### Finding the pressure that gives VPbSO2 (P4/mmm) the wanted volume per atom

I looked for the pressure at which VPbSO2 (P4/mmm) has a volume per atom of 14.624 Å³, within 0.050 Å³. The runs used PBE in VASP. The calculations can only be done at 0, 3, 6 and 9 GPa, so those are the values to pick from.

I began with a run at 0 GPa. It came out at 15.035 Å³. The value so far is too high. We know that pressure lowers the volume per atom. So I tried 6 GPa next. It gives 14.307 Å³.

From the last two runs, a linear estimate gives roughly 3.4 GPa. So I ran 3 GPa, the nearest setting. That gave 14.649 Å³. This lies within the tolerance of the target. The search took three runs.